To find out at which strain along [111] under uniaxial stress the band gap of MgO (rock salt) equals 4.663 eV within 0.010 eV, a series of optPBE-vdW runs was made in VASP. We only have calculations at 0, +0.75, +1.5 and +2.25 %, so those are the settings to choose from.

A first calculation at 0 % comes out at 4.732 eV. An extreme setting was tried first. The value there is too high. Only one direction is left open. Setting +0.75 % is run next. It yields 4.658 eV. This is close enough to the target of 4.663 eV, and the search ends after two runs.